The question is which of 10 crystals that contain tungsten reaches a volume per atom of 11.91 Å³, within 0.20 Å³. Candidates are calculated one after another using PBEsol in GPAW. Each candidate is listed with its mean atomic mass, which is already known.

| candidate | mean atomic mass (u) |
|---|---|
| TiWN (P3m1) | 81.90 |
| CuW (P4/mmm) | 123.69 |
| TaNbW2Mo4 (R-3m) | 128.17 |
| TaNbW2 (P2/m) | 160.38 |
| Re3W (Pmma) | 185.62 |
| ZrVWC3 (P3m1) | 60.34 |
| Ta2PtW (P4/mmm) | 185.20 |
| ZrNbWC3 (P3m1) | 67.33 |
| ZrTaWC3 (P3m1) | 82.01 |
| Zr2V3W4Mo (Cmm2) | 116.66 |

The choice follows earlier results for crystals that contain tungsten: those with a higher mean atomic mass mostly have a larger volume per atom as well. Starting with ZrNbWC3: 11.18 Å³. Since the value is too low, TiWN is tried next for its higher mean atomic mass of 81.90 u. It gives 11.94 Å³. The search ends here, with this crystal as the answer.